Calculations with PBEsol+D3(BJ), run in GPAW, were used to find the thickness of a hydrogen-capped film with (0001) faces that brings the ionisation energy of C (P6_3/mmc) to 3.178 eV, allowing a deviation of 0.030 eV. All structures were first relaxed with r2SCAN, and the properties were then calculated on those geometries. Calculations for this entry are available only at 4.1, 8.3, 12.4 and 16.5 Å.

A first calculation at 12.4 Å returns 3.238 eV. The value is too high so far, and with a single data point the direction is not yet known. The second run, at 16.5 Å, comes out at 3.157 eV. With this the result falls inside the tolerance, so no further runs are needed.